Search among crystals that contain scandium for a given band gap

We search 11 crystals that contain scandium for a band gap of 3.28 eV, within 0.20 eV. One candidate is calculated at a time, with PBEsol in SIESTA. Structure relaxation was done with LDA prior to the calculations listed here.

For all candidates, the mean atomic mass is known in advance:

| candidate | structure | mean atomic mass (u) |
|---|---|---|
| ScHfInCo2 | Cmmm | 91 |
| ScIn3O6 | R3 | 49 |
| LaYSc2O6 | Cm | 41 |
| LaY2ScSi4O14 | C2 | 32 |
| YScTa2O8 | P2 | 52 |
| Sc2ZrHfIn2Co4 | Amm2 | 82 |
| CsSc3Au2Te6 | C2/m | 119 |
| LaScO3 | Pnma | 46 |
| ScCoSi | Pnma | 44 |
| Sc2GaPO7 | Cm | 28 |
| LaSc3N | Pm-3m | 58 |

The search relies on a rule for crystals that contain scandium. From earlier results, those with a higher mean atomic mass mostly show a smaller band gap.

The first candidate is CsSc3Au2Te6. Its band gap comes out as 0.00 eV. Too low. We pick a candidate with a lower mean atomic mass, Sc2ZrHfIn2Co4 (82 u). The result is 0.00 eV. This falls short. The next candidate, LaYSc2O6, has a lower mean atomic mass of 41 u. Its result is 3.18 eV. This is the crystal the search looked for.